Finding a crystal with a wanted minimum direct gap among crystals that contain nitrogen

Here we look for a crystal with a minimum direct gap of 0.865 eV, within 0.200 eV, among 13 crystals that contain nitrogen. One candidate at a time is calculated with HSE06+D3(BJ)-ATM using the unnamed plane-wave code. These calculations start from structures that had already been relaxed with PBEsol. As a starting point, the known mean atomic mass of every candidate is listed in the table below.

```json
[
  {"candidate": "TaInN2", "structure": "P3m1", "mean atomic mass (u)": 80.9},
  {"candidate": "ScAl2Ga3N6", "structure": "P3m1", "mean atomic mass (u)": 32.7},
  {"candidate": "ScAl3Ga2N6", "structure": "Cm", "mean atomic mass (u)": 29.1},
  {"candidate": "YSc4InN6", "structure": "Pm", "mean atomic mass (u)": 39.0},
  {"candidate": "SiGeN2O", "structure": "Cc", "mean atomic mass (u)": 28.9},
  {"candidate": "Sc2InN3", "structure": "P-3m1", "mean atomic mass (u)": 41.1},
  {"candidate": "GaIn3N4", "structure": "R3m", "mean atomic mass (u)": 58.8},
  {"candidate": "AlGa5N6", "structure": "P3m1", "mean atomic mass (u)": 38.3},
  {"candidate": "HfSiN2O", "structure": "Cc", "mean atomic mass (u)": 50.1},
  {"candidate": "Ge2SnN4", "structure": "Cc", "mean atomic mass (u)": 45.7},
  {"candidate": "Ga2InN3", "structure": "I-4m2", "mean atomic mass (u)": 49.4},
  {"candidate": "TiSiN2O", "structure": "Cc", "mean atomic mass (u)": 24.0},
  {"candidate": "Sc4AlInN6", "structure": "Pm", "mean atomic mass (u)": 33.8}
]
```

For crystals that contain nitrogen, earlier results show a common pattern: when the mean atomic mass is higher, the minimum direct gap is mostly smaller. Let's use that to pick candidates.

Starting with TiSiN2O, the calculation yields 3.812 eV. That is too high, so next is a crystal with a higher mean atomic mass: HfSiN2O, at 50.1 u. It gives 5.015 eV. This time the rule of thumb did not hold: HfSiN2O took us further from the target. Clearly the mean atomic mass is not the only factor, so we go on. Because the result is too high, we choose TaInN2, whose mean atomic mass of 80.9 u is higher. Its result is 0.442 eV. That falls short, so the next candidate is GaIn3N4, with a lower mean atomic mass of 58.8 u. Its result is 0.815 eV. Here we have found the crystal we wanted, after four runs.